## Matching a prescribed minimum direct gap within a set of crystals of two elements

The question here is which of 13 crystals of two elements has a minimum direct gap of 1.225 eV, within 0.200 eV. The minimum direct gap is calculated for one candidate at a time with HSE06@PBE in GPAW. The crystal structures had been relaxed beforehand with r2SCAN. For all candidates, the known mean atomic mass is given in the following table.

| candidate | mean atomic mass (u) |
|---|---|
| Si3Ge (R3m) | 39.22 |
| ZnO (zinc blende) | 40.69 |
| CsN3 (P4/mmm) | 43.73 |
| PdP2 (C2/c) | 56.12 |
| CdS (NiAs type) | 72.23 |
| SnO2 (P3_221) | 50.24 |
| ZrO2 (P3_121) | 41.07 |
| SiSe2 (P6_222) | 62.01 |
| AlAs (Pa-3) | 50.95 |
| NaH (rock salt) | 12.00 |
| Ge7C5 (R3) | 47.37 |
| SiGe2 (C2/c) | 57.78 |
| Sr2Sn (Pnma) | 97.98 |

As earlier results for crystals of two elements show, those with a higher mean atomic mass tend to have a smaller minimum direct gap, which serves as a guide in choosing candidates.

With PdP2 as the first candidate, the result is 1.545 eV. The result is too high, so the next candidate should have a higher mean atomic mass: SiGe2, at 57.78 u, which gives 1.176 eV. At 1.176 eV, the result for SiGe2 meets the target. In all, two runs were needed.